**Biaxial strain in the (010) plane required for a given density of Na2CdSnSe4 (C2/m)**

The aim is to find the biaxial strain in the (010) plane at which Na2CdSnSe4 (C2/m) has a density of 5.27 g/cm³, within 0.01 g/cm³. The density is calculated with PET-OMAD-S in UPET. The settings at which a run can be performed are -2.25, -1.5, -0.75 and 0 %, and no intermediate values are available.

The search starts at 0 %, which gives 5.16 g/cm³. The current value is too low. Since stretching a crystal usually lowers its density, the next run moves to -1.5 %, which gives 5.27 g/cm³. The result matches 5.27 g/cm³ within the tolerance. The search ends here.